**Candidates for a target electron affinity among films with (010) faces**

This memo records a search among 10 films with (010) faces for an electron affinity of 2.031 eV within 0.100 eV, calculating one candidate at a time with PBE in VASP. Known band gaps of the candidates, from earlier calculations, are as follows.

| candidate | crystal structure | film | band gap (eV) |
|---|---|---|---|
| BiSeI(010) | Pnma | 8.4 Å | 1.924 |
| TeO2(010) | P2_12_12_1 | 5.1 Å | 3.065 |
| B2AsN(010) | C2/m | 5.3 Å | 0.281 |
| Ga2InN3(010) | Imm2 | 15.0 Å | 0.762 |
| HfSiO4(010) | Cmmm | 13.1 Å | 1.639 |
| InCuTe2(010) | C2/m | 4.1 Å | 1.524 |
| CaTi2O5(010) | Pmmn | 5.9 Å | 3.175 |
| Ba2TaBiO6(010) | C2/m | 12.2 Å | 2.575 |
| ScHO2(010) | Pnma | 6.5 Å | 4.247 |
| CuAgGeSe3(010) | Cm | 8.2 Å | 0.599 |

Guide for films with (010) faces: a larger band gap mostly means a smaller electron affinity, according to earlier results.

The search starts with CaTi2O5(010), which gives 3.509 eV.

The result is above the target, so the next candidate has a larger band gap: ScHO2(010), at 4.247 eV. It gives 2.002 eV.

This is the crystal sought, and the search ends.